To find which of 14 crystals that contain potassium has a Young's modulus of 164 GPa within 8 GPa, candidates are calculated singly with SevenNet-l3i5 in SevenNet 0.13.0. Earlier calculations give the mean nearest-neighbour distance for every candidate, as listed below.

| candidate | mean nearest-neighbour distance (Å) |
|---|---|
| Cs2Rb3KBr6 (Cmmm) | 3.631 |
| KBe2BH2O3 (R32) | 1.577 |
| KLaTa2O6 (P4/mmm) | 2.188 |
| KNaZn2F6 (Fm-3m) | 2.216 |
| K2NaLiTa4O12 (Amm2) | 2.072 |
| KPbCl3 (cubic perovskite) | 3.084 |
| K6TaNbO16 (C2) | 1.861 |
| Rb3KNiHgO4 (Amm2) | 2.254 |
| KNaNbVO6 (Pmmm) | 2.098 |
| K2WCl6 (Fm-3m) | 2.652 |
| KBe2BCl2O3 (R32) | 1.794 |
| K2Pb2CS (P3m1) | 2.755 |
| KSn2BiO6 (Amm2) | 2.155 |
| KCuCl2 (P4/mmm) | 2.886 |

Among crystals that contain potassium, a larger mean nearest-neighbour distance has mostly gone with a lower Young's modulus in earlier results. The search uses this to pick the next candidate.

The first candidate is KNaNbVO6, with a Young's modulus of 233 GPa.

The result exceeds the target. K2WCl6, whose mean nearest-neighbour distance is larger at 2.652 Å, follows and gives 10 GPa.

A straight line through the last two points suggests a mean nearest-neighbour distance of about 2.269 Å, so Rb3KNiHgO4, with 2.254 Å, is next. It gives 33 GPa.

With the value too low, the next candidate is KSn2BiO6, with a smaller mean nearest-neighbour distance (2.155 Å). It yields 168 GPa.

The crystal matches the target of 164 GPa. The search ends after four runs.